At which biaxial strain in the (100) plane does the band gap of Si2SnO6 (C222) come to 4.85 eV, to within 0.02 eV? Calculations with HSE06@PBE in GPAW are used to find out. The input structures were relaxed with PBE prior to this work. Permitted settings for the runs: -1.5, 0, +1.5 and +3 %.

At 0 %, the calculated value is 4.99 eV.
The value lies above the target. To fix the direction, a further run at +3 % is made. It gives 4.67 eV.
The linear estimate is +1.3 %. The next run is therefore at +1.5 %, and it gives 4.85 eV.
The deviation from the target is within the tolerance, which ends the search.